Which biaxial strain in the (001) plane gives NiPt3Si2Ge2 (Pm) a density of 12.038 g/cm³, within 0.030 g/cm³? This is found by calculation, with PBEsol in VASP 6.6.1. Calculations are limited to -3, -1.5, 0, +1.5 and +3 %.

The search begins at -3 %, which gives 12.175 g/cm³.

-1.5 % is tried next because the value so far is too high and stretching a crystal usually lowers its density. The result is 12.025 g/cm³. This is close enough, and the search ends.